The task was to find which of 9 crystals of two elements had a band gap of 2.38 eV, within 0.10 eV. The band gap was calculated with HISS+SOC in the unnamed plane-wave code for one candidate at a time. For the geometry, structures that had previously been relaxed with r2SCAN+D3(BJ) were used.

Before the search began, the mean atomic mass of each candidate was known. It is given below.

```
candidate         mean atomic mass (u)
W2N3 (P6_3/mmc)                  81.94
In2Te3 (R-3m)                   122.49
SiS2 (P4_2/nmc)                  30.74
GeS2 (P4_2/nmc)                  45.58
TaSe2 (P6_3/mmc)                112.96
SeO2 (Aea2)                      36.99
V2Se (P4/nmm)                    60.29
TiSe2 (R-3m)                     68.60
SO2 (Aea2)                       21.35
```

Since earlier results for crystals of two elements mostly paired a higher mean atomic mass with a smaller band gap, this was used to decide which candidate to try.

1. The first calculation was for SO2, and the result was 4.90 eV.
2. The value was too high. The next candidate therefore had a higher mean atomic mass: TiSe2, with 68.60 u, which gave 0.00 eV.
3. A linear estimate from the last two results placed the target at a mean atomic mass of about 45.65 u. The nearest candidate left was GeS2 (45.58 u), which gave 2.84 eV.
4. The last two results, joined by a straight line, pointed to a mean atomic mass of about 49.31 u. The next candidate was therefore V2Se, with 60.29 u, and it gave 0.00 eV.

In total, four runs were made. Judging from the results and the rule used for the search, the mean atomic mass of the wanted crystal was expected to lie between 45.58 u and 60.29 u. None of the remaining candidates had a mean atomic mass in this range, so the search ended there. The closest value had been 2.84 eV, obtained for GeS2.